Among 11 crystals of three elements, one with a volume per atom of 17.038 Å³ (tolerance 0.700 Å³) is wanted. Candidates are calculated singly with r2SCAN+D3(BJ) in the unnamed code.

Known values of the mean atomic mass for the candidates:

| candidate | structure | mean atomic mass (u) |
|---|---|---|
| Ga2Se3S2 | Cm | 62.93 |
| Ga2Se2S3 | C2/m | 56.22 |
| CdSn3O4 | Pmm2 | 66.57 |
| CaGaN | P4/nmm | 41.27 |
| Ga3InTe4 | P3m1 | 104.30 |
| MgZn2N2 | P-3m1 | 36.62 |
| ReMoS4 | P-6m2 | 68.40 |
| BiBrO | Pnma | 101.63 |
| TaMo3S8 | Imm2 | 60.44 |
| MgZn2Te3 | Imm2 | 89.64 |
| YIn3O6 | Pc | 52.94 |

Earlier results for crystals of three elements show that those with a higher mean atomic mass mostly have a larger volume per atom. This guides the choice of the next candidate.

First, MgZn2Te3 is calculated, giving a volume per atom of 29.718 Å³. That is too high, so a crystal with a lower mean atomic mass comes next: CaGaN, with a mean atomic mass of 41.27 u. It gives 15.587 Å³. A straight line through the two latest results suggests a mean atomic mass of about 46.24 u. The next run is for YIn3O6, at 52.94 u, and gives 12.635 Å³. YIn3O6 goes against the rule of thumb: its result is further from the target, so other factors besides the mean atomic mass matter. Since the value is too low, we choose ReMoS4, whose mean atomic mass is higher at 68.40 u. The result is 17.940 Å³. Joining the last two results by a straight line gives a mean atomic mass of about 65.77 u. CdSn3O4, with 66.57 u, is nearest among those left and yields 16.790 Å³. This is the crystal the search was looking for.